Aim: among 9 crystals of space group Cmmm, find one with an effective electron mass of 0.80 mₑ, within 0.02 mₑ. Candidates are calculated one by one with r2SCAN+D3(BJ) in the unnamed plane-wave code.

From earlier calculations, the candidates have the following values of band gap.

```
candidate  band gap (eV)
SnBr2F2              1.9
SnSiO4               3.1
GaAuF4               0.7
TiSiO4               1.5
AlAuF4               0.9
ZrGeO4               2.0
ScAuF4               1.2
BaSrHf2O6            4.2
HfGeO4               2.3
```

Earlier results for crystals of space group Cmmm show that those with a larger band gap mostly have a smaller effective electron mass. This guides the choice here, though the rule is drawn from crystals of space group Cmmm only.

The search starts with HfGeO4, whose effective electron mass comes out at 0.37 mₑ.

That is too low, so next comes a crystal with a smaller band gap: AlAuF4, at 0.9 eV. It gives 0.81 mₑ.

This crystal is the one sought. The search is complete after two runs.